Which of 11 films with (100) faces that contain tellurium reaches a minimum direct gap of 1.07 eV, within 0.08 eV? We answer this with r2SCAN in VASP 6.6.1, calculating one candidate at a time. From earlier calculations, the mean nearest-neighbour distance of every candidate is known:

```
candidate        crystal structure    film  mean nearest-neighbour distance (Å)
Hg3Te2Se(100)                I-4m2   6.8 Å                               2.7273
Na2TeO3(100)                  Pma2  15.9 Å                               2.0290
SnPb2Te2Se(100)               Imm2   4.4 Å                               2.8833
Hg5TeSe4(100)                I-4m2   4.4 Å                               2.6164
Zn3TeSeS(100)                 Imm2   6.1 Å                               2.3904
Tl2CdGeTe4(100)              I-42m   4.2 Å                               2.8833
Pb4Te3S(100)                  C2/m   7.3 Å                               2.9464
ZnCdTe2(100)                Pmn2_1   4.5 Å                               2.6224
Pb4TeSeS2(100)                C2/m  14.0 Å                               2.8232
Cd5TeSe2S2(100)              I-4m2   6.5 Å                               2.5802
MgHg2Te3(100)                I-4m2   9.2 Å                               2.7734
```

For films with (100) faces that contain tellurium, earlier results link a larger mean nearest-neighbour distance to a smaller minimum direct gap in most cases, and the choice of the next candidate follows this trend. For Pb4TeSeS2(100), the first candidate, the calculation yields 1.64 eV. To bring the value down, the next candidate is Pb4Te3S(100), with a larger mean nearest-neighbour distance of 2.9464 Å. It gives 0.57 eV. The result falls short of the target. We pick SnPb2Te2Se(100), with a smaller mean nearest-neighbour distance of 2.8833 Å, and obtain 1.14 eV. That matches the target of 1.07 eV within the tolerance, and the search ends after three runs.